# Tuning the minimum direct gap of Cs2Cd2Br3Cl3 (P-6m2) by biaxial strain in the (10-10) plane

Target: minimum direct gap of Cs2Cd2Br3Cl3 (P-6m2) equal to 3.06 eV, tolerance 0.01 eV. Variable: biaxial strain in the (10-10) plane. Method: PBE. Program: GPAW. Runs are available only at the following settings: 0, +1, +2 and +3 %.

Run 1, at 0 %: 3.15 eV.

First run: boundary setting, value too high. Consequently only one direction is open. The next run, with +2 %, returns 3.07 eV.

The result agrees with the target of 3.06 eV within the tolerance. The search is complete after two runs.